Shear modulus across crystals that contain gallium

Search among 10 crystals that contain gallium for one with a shear modulus of 30.7 GPa, with a tolerance of 0.6 GPa. The shear modulus of each candidate is calculated in turn, with PET-MAD-S 1.6 in UPET.

Formation energies for each candidate, from earlier calculations:

```
candidate            formation energy (eV/atom)
Al4Ga4SbP7 (Pm)                          −0.560
Al2Ga2SbAs3 (Pmm2)                       −0.436
Ga4As3P (Pmm2)                           −0.458
GaPd2Sb (Pmn2_1)                         −0.515
Al2Ga2Sb3As (P3m1)                       −0.291
YGaAg2H8 (I-4)                            0.025
Ga6In2BiAs6P (Imm2)                      −0.341
Ga2InAs3 (P3m1)                          −0.397
Al6GaInN8 (Pm)                           −1.298
Al3GaBi2SbP (Cm)                         −0.179
```

For crystals that contain gallium, past results show a higher formation energy usually together with a lower shear modulus. Candidates are picked accordingly.

A first calculation on Al4Ga4SbP7 returns 44.6 GPa. The result lies above the target, so the search moves to a higher formation energy. Ga2InAs3, at −0.397 eV/atom, gives 33.9 GPa. The two most recent results, joined by a straight line, point to a formation energy of roughly −0.348 eV/atom. Ga6In2BiAs6P, with −0.341 eV/atom, is the nearest remaining candidate, and its calculation gave 34.5 GPa. This goes the wrong way, with Ga6In2BiAs6P further from the target than the previous candidate. More than formation energy matters here, and the search carries on. With the value too high, Al3GaBi2SbP comes next for its higher formation energy of −0.179 eV/atom, and it gives 30.3 GPa. That matches the target within tolerance, and the search ends with this crystal.